The goal is an effective hole mass of 0.35 mₑ, within 0.03 mₑ. There are 11 crystals that contain sulfur to choose from, and each is calculated with PBE in VASP only when needed.

Earlier calculations give the band gap of each candidate, listed in the table below.

```
candidate   structure  band gap (eV)
Zn2CdS3        Cmc2_1           1.66
CdS            P6_3mc           1.05
MnCd3S4          Amm2           0.55
Zr2As3PS12         Pm           0.96
Cs2Al2SO3        R-3m           3.48
Zr3HfS8         P-4m2           0.87
ScTlS2           R-3m           0.84
Ge4SnTe4S          Cm           0.39
CdPb5Se2S4       C2/m           0.84
AlGaS3            R32           1.35
Pb6S5O           C2/m           0.34
```

To pick the next candidate, we use a trend seen in earlier results for crystals that contain sulfur: a larger band gap mostly comes with a larger effective hole mass.

1. Starting with AlGaS3, the result is 0.62 mₑ.
2. The result is too high, so the search moves to a smaller band gap. For Zr3HfS8, with 0.87 eV, the value is 0.39 mₑ.
3. With the value above the target, ScTlS2 is chosen for its smaller band gap of 0.84 eV. It yields 0.33 mₑ.

That is within the tolerance, so this crystal is the answer, found after three runs.